The target was an effective electron mass of 0.25 mₑ, within 0.01 mₑ, among 11 crystals that contain indium. Each candidate was calculated separately with PBEsol in Quantum ESPRESSO. Before these calculations, all structures had been relaxed using PBE.

Earlier calculations had already given the band gap of every candidate. These values were as follows.

| candidate | band gap (eV) |
|---|---|
| Al6GaInB4As12 (P1) | 0.443 |
| Al3InO6 (R3) | 3.411 |
| ScIn3O6 (R32) | 1.892 |
| Sc2GaInN4 (P3m1) | 1.304 |
| GaInP2 (R3m) | 0.455 |
| AlIn3O6 (R3) | 1.532 |
| ScInCu2O4 (P-31m) | 1.116 |
| GaInO3 (R3c) | 1.388 |
| InGaZnO4 (R3m) | 1.031 |
| GaInP2 (P-4m2) | 0.662 |
| ScAlInN3 (Cm) | 1.702 |

For crystals that contain indium, earlier results showed that the effective electron mass was mostly larger where the band gap was larger. The search made use of this. The first candidate, AlIn3O6, gave an effective electron mass of 0.19 mₑ. The value lay below the target. ScAlInN3, with a larger band gap of 1.702 eV, was calculated next and gave 0.24 mₑ. This crystal was the one sought, and no further candidates were examined.